The search covers 10 crystals that contain indium. Target: a longitudinal speed of sound of 2.124 km/s, tolerance 0.100 km/s. Each candidate is calculated separately with SevenNet-l3i5 in SevenNet 0.13.0.

Each candidate's mean atomic mass is available in advance, as listed:

```
candidate	structure	mean atomic mass (u)
InCoAu2Bi	P3m1	155.3
NbMnInCo	F-43m	80.4
Ga3InSb4	P-43m	101.4
AlGaIn2Sb4	P-4m2	101.7
InAg2BS4	I-4	58.7
InAs	zinc blende	94.9
In3Sb2As	P3m1	110.5
Sc3In2N5	C2/m	43.5
Al2In3Sb3As2	Imm2	91.4
ScAlIn2O6	R-3	39.8
```

The choice of candidate follows a trend seen in earlier results for crystals that contain indium. There, a higher mean atomic mass mostly comes with a lower longitudinal speed of sound.

First run: ScAlIn2O6, giving 6.687 km/s. The result is above the target, so the next candidate has a higher mean atomic mass: InCoAu2Bi, at 155.3 u. It gives 2.065 km/s. This crystal meets the target of 2.124 km/s within tolerance. The search ends after two runs.